We look for the strain along [11-20] under uniaxial stress at which Li3Bi (P6_3/mmc) has a minimum direct gap of 1.633 eV. A deviation of up to 0.006 eV is accepted. The calculations use mBJ in VASP. The crystal structures had been relaxed beforehand with a different method, PBEsol. The only settings that can be computed are 0, +0.8, +1.6 and +2.4 %.

The first setting tried is 0 %. The calculation gives 1.653 eV. With the starting setting at the edge of what is available and its result above the target, the search can only proceed in one direction. It moves to +1.6 %, where the calculation returns 1.586 eV.

Drawing a straight line through the last two results gives about +0.48 % for the target. The nearest setting available is +0.8 %. It yields 1.621 eV. Settings 0 % and +0.8 % sit next to each other in the range. Their results bracket the target of 1.633 eV. Yet both are outside the tolerance. We report +0.8 % as the closest, with 1.621 eV. A linear estimate between them gives about +0.50 %.